**Screening crystals that contain oxygen by density**

The search looks among 9 crystals that contain oxygen for one with a density of 6.451 g/cm³ ± 0.040 g/cm³. Candidates are calculated one by one with PET-OMat-S in UPET 0.3.1. The mean atomic mass of each candidate, known beforehand, is listed here.

| candidate | structure | mean atomic mass (u) |
|---|---|---|
| TaAlGe2O6 | Fm-3m | 45 |
| CaFe4HgO8 | R3m | 42 |
| La2TiCoO6 | Fm-3m | 48 |
| AuHO2 | Pa-3 | 57 |
| ZrHf2TiO8 | C222 | 52 |
| ZnGa2O4 | spinel | 38 |
| TiGaO3 | R3c | 33 |
| KGdCr2O6 | P4/mmm | 40 |
| ZnSnO3 | R-3 | 46 |

Among crystals that contain oxygen, a higher mean atomic mass has mostly gone with a higher density in earlier results, and the search uses this as a guide.

First, KGdCr2O6 is calculated. Its density is 5.774 g/cm³.

The result falls short of the target. Moving to a higher mean atomic mass, we take TaAlGe2O6 (45 u), which gives 6.457 g/cm³.

This value matches the target of 6.451 g/cm³ within the tolerance, so the search ends with this crystal.